Calculations with PBEsol in VASP 6.6.1 were used to find the strain along [010] under uniaxial stress that brought the uniaxial stress of BaTeF6 (Fdd2) to -0.7 GPa, within 0.1 GPa. The runs were limited to -2, -1, +1 and +2 %. No other settings were possible.

The series began at +1 %, with a result of 0.6 GPa. Result too high. Because more stretching needs more tensile stress, the search moved to -2 %, which returned -1.5 GPa. A straight line through the last two runs reached the target at about -0.9 %. The nearest available setting was -1 %, which gave -0.7 GPa. That met the target within the tolerance. The search was closed after three runs.